**Finding a crystal with a given density of states near the Fermi level among crystals with the half-Heusler structure that contain molybdenum**

This study searches among 8 crystals with the half-Heusler structure that contain molybdenum for one with a density of states near the Fermi level of 1.4 states/eV per atom, to within 0.1 states/eV per atom, calculating candidates one by one with PBEsol in VASP 6.6.1.

For each candidate, the volume per atom has been computed before. The following table lists these values.

| candidate | volume per atom (Å³) |
|---|---|
| PdMoSi | 16.700 |
| NiMoSi | 14.164 |
| TiAlMo | 18.376 |
| PtMoSi | 16.803 |
| TiCuMo | 17.248 |
| IrMoSi | 16.305 |
| RuMoSi | 15.879 |
| TiMoSi | 17.187 |

The search is guided by a trend seen in earlier results for crystals with the half-Heusler structure that contain molybdenum, where a larger volume per atom mostly comes with a higher density of states near the Fermi level.

Starting with RuMoSi, we obtain 0.2 states/eV per atom.

As the result falls short of the target, we turn to a crystal with a larger volume per atom, namely TiAlMo (18.376 Å³), which yields 1.4 states/eV per atom.

Its result matches the target of 1.4 states/eV per atom within the tolerance, so the search stops after two runs with this crystal.